Matching a wanted Fermi velocity among crystals of space group P-6m2

Here the aim is to find, among 14 crystals of space group P-6m2, one with a Fermi velocity of 3.78 ×10⁵ m/s, within 0.20 ×10⁵ m/s. The calculations use r2SCAN+rVV10 in VASP and cover one candidate at a time. The table lists each candidate with its mean atomic mass, which is already known.

| candidate | mean atomic mass (u) |
|---|---|
| Au3Pd | 174.3 |
| Zn3Pd | 75.6 |
| SiGe2C | 46.3 |
| GaBPN | 31.4 |
| TaInS2 | 90.0 |
| ZnGeN2 | 41.5 |
| SiSn2C | 69.4 |
| NiPtRu2 | 114.0 |
| NiIrRu2 | 113.3 |
| ScBN2 | 20.9 |
| SiPb2C | 113.6 |
| TaInSe2 | 113.4 |
| Ag3Pd | 107.5 |
| Cr2SbTe | 88.3 |

For crystals of space group P-6m2, a higher mean atomic mass mostly goes with a higher Fermi velocity. The search uses this as a guide.

The search starts with Cr2SbTe. It gives 4.56 ×10⁵ m/s. This is too high. So the next candidate should have a lower mean atomic mass. It is Zn3Pd, with a mean atomic mass of 75.6 u. It gives 8.32 ×10⁵ m/s. This is further from the target than before, although the rule of thumb said otherwise. The case of Zn3Pd shows that the mean atomic mass is not all that counts. The search goes on. To bring the value down, a candidate with a lower mean atomic mass was needed. The choice was ScBN2, at 20.9 u, and its result was 1.81 ×10⁵ m/s. By a linear estimate, the target needs a mean atomic mass of about 37.5 u. Among the remaining crystals, ZnGeN2 is closest (41.5 u). It gives 3.54 ×10⁵ m/s. On a straight line through the last two points, the target lies at a mean atomic mass of about 44.4 u. SiGe2C, with 46.3 u, is nearest among those left. Its result is 3.48 ×10⁵ m/s. The result for SiGe2C goes the wrong way. The mean atomic mass is therefore not the only factor. The search continues. Since the result is below the target, we pick a crystal with a higher mean atomic mass, namely SiSn2C (69.4 u). It gives 3.86 ×10⁵ m/s. This is the crystal that was looked for. The search ends here.